To find which of 13 crystals of two elements has a maximum instantaneous d-shell moment within 0.1 μB of 1.6 μB, I calculated the candidates in turn with PBEsol+DMFT, using w2dynamics. The crystal structures I started from were relaxed with r2SCAN. DMFT describes the paramagnet at 600 K.

Earlier calculations give the maximum lasting d-shell moment for each candidate, as follows:

| candidate | structure | max. lasting moment of a d shell (μB) |
|---|---|---|
| In3Ni2 | P-3m1 | 0.033 |
| PdPt | P4/mmm | 0.088 |
| TiAu | CsCl type | 0.619 |
| VAl | Cmmm | 0.270 |
| MnNi3 | Cu3Au type | 3.448 |
| TiAl2 | Cmcm | 0.227 |
| Pt2Mo | I4/mmm | 0.346 |
| VMo2 | I4/mmm | 0.107 |
| PdGe | Pnma | 0.018 |
| V7Ru | I4/mmm | 0.337 |
| Co7W | Fm-3m | 0.894 |
| Al3Rh2 | P-3m1 | 0.027 |
| VMn3 | Cu3Au type | 0.791 |

For crystals of two elements, previous results suggest that a larger maximum lasting d-shell moment tends to mean a larger maximum instantaneous d-shell moment, and I picked candidates accordingly. The first candidate was PdPt. Its maximum instantaneous d-shell moment is 0.8 μB. That was too low. I tried Co7W next, with a maximum lasting d-shell moment of 0.894 μB, which is larger, and found 1.7 μB. That makes this the crystal I was after, matching 1.6 μB closely enough.